Setting the effective hole mass of Si3N4 (P31c) by varying the biaxial strain in the (0001) plane

For Si3N4 (P31c), we look for the biaxial strain in the (0001) plane that brings the effective hole mass to 1.519 mₑ, within 0.010 mₑ. The runs are done with PBEsol in VASP 6.6.1. Runs can only be done at -3, -2, -1 and 0 %. Nothing in between is available.

Starting at 0 %, the calculation returns 1.387 mₑ. Run 1 was at an end of the available range. The value was too low. The search continues on the one remaining side. Setting −2 % gives 1.512 mₑ. That is close enough to the target of 1.519 mₑ, so the search stops here after two runs.